Among 13 gold-doped crystals, I looked for one with a maximum gap near the Fermi level of 0.365 eV (within 0.070 eV), calculating candidates one by one with PBEsol in the unnamed plane-wave code. From earlier calculations, the distance to the site's neighbours is already available for all candidates:

| candidate | crystal structure | defect | mean distance to neighbours (Å) |
|---|---|---|---|
| ZnCd3SeS3 | Ima2 | Au-doped, cell of 32 atoms | 2.478 |
| ZnCu2SiSe4 | I-4 | Au-doped, cell of 32 atoms | 2.530 |
| BaNiO3 | P6_3mc | Au-doped, cell of 30 atoms | 2.002 |
| AgCl | rock salt | Au-doped, cell of 32 atoms | 2.776 |
| MgTiGeO5 | Amm2 | Au-doped, cell of 48 atoms | 2.297 |
| ZnAlGaO4 | Imma | Au-doped, cell of 28 atoms | 2.121 |
| Ti2AlPt2P | R3m | Au-doped, cell of 24 atoms | 2.615 |
| LiTaO3 | R3c | Au-doped, cell of 70 atoms | 1.993 |
| LiNbO3 | R3c | Au-doped, cell of 40 atoms | 2.522 |
| MgGeP2 | I-42d | Au-doped, cell of 40 atoms | 2.428 |
| Nb2O5 | C2/c | Au-doped, cell of 42 atoms | 1.988 |
| AlAgO2 | P6_3/mmc | Au-doped, cell of 32 atoms | 2.056 |
| HfSiO4 | I4_1/amd | Au-doped, cell of 48 atoms | 2.275 |

Earlier results for gold-doped crystals show that those with a larger distance to the site's neighbours mostly have a smaller maximum gap near the Fermi level, and this is used to guide the choice of candidates.

1. The first candidate is Au-doped HfSiO4, with a calculated maximum gap near the Fermi level of 3.709 eV.
2. That is too high, so the next candidate should have a larger distance to the site's neighbours: Au-doped AgCl, at 2.776 Å. It gave 0.350 eV.

With this result, the crystal sought has been found, after two runs.